The aim is to find the biaxial strain in the (001) plane at which the strain normal to the plane of BaNaZrBiO6 (F-43m) reaches 1.2 %, within 0.1 %. Calculations with PET-MAD-S 1.6+D3(BJ) in UPET answer this. Calculations could be carried out at -2.4, -1.2, +1.2 and +2.4 % and at no other settings.

The starting point is -1.2 %. It gives 0.5 %.

The result so far is too low. It is known that a crystal that is stretched in a plane usually gets thinner across it. The next run therefore uses -2.4 %. It gives 1.2 %. The result falls within the tolerance. In total, the search took two runs.